For YGaN2 (P3m1), the biaxial strain in the (11-20) plane is varied until the volume per atom comes within 0.01 Å³ of 14.96 Å³. All runs use PET-OMat-S in UPET 0.3.1. Calculations can be run at -2.25, -1.5, -0.75 and 0 % and at no other settings.

First run: 15.15 Å³ at 0 %. A value that is too high calls for a change of setting. It is known that stretching a crystal usually gives it more volume. This points to -1.5 %. With -1.5 %, the value is 14.96 Å³. -1.5 % gives 14.96 Å³, which matches 14.96 Å³ within the tolerance. The search used two runs.